Question: at which pressure does the mean nearest-neighbour distance of TaSiSnC (Pmm2) reach 2.0946 Å, within 0.0060 Å? Answered by calculations with PET-OMat-S in UPET. Restriction: the setting is limited to 0, 5, 10 and 20 GPa.

Starting at 10 GPa: 2.1066 Å. The value so far is too high. Since pressure usually brings the atoms closer together, the next setting is 20 GPa, on the side this indicates. It gives 2.0778 Å. The available settings do not reach 2.0946 Å within the tolerance. The bracketing neighbours are 10 GPa and 20 GPa, and the closer of the two is 10 GPa, with 2.1066 Å. Joining the two results by a straight line, the target corresponds to about 14.2 GPa.